Aim: find the pressure at which NbAu2 (P6/mmm) has a lattice parameter c of 2.7191 Å, within 0.0020 Å, using MS-PBEl in VASP 6.6.1. The only available settings are 0, 4, 8 and 12 GPa.

The first run, at 8 GPa, gives 2.7053 Å.
Because pressure usually shortens the lattice parameters, a value that is too low points to 0 GPa as the next setting. It gives 2.7374 Å.
The linear estimate from the last two runs is about 4.6 GPa, so the next run is at 4 GPa, the nearest setting: 2.7204 Å.
That is close enough to the target of 2.7191 Å, and the search stops after three runs.

Below are all runs from this page, in the order they were made.

```
pressure (GPa)   c (Å)
8               2.7053
0               2.7374
4               2.7204
```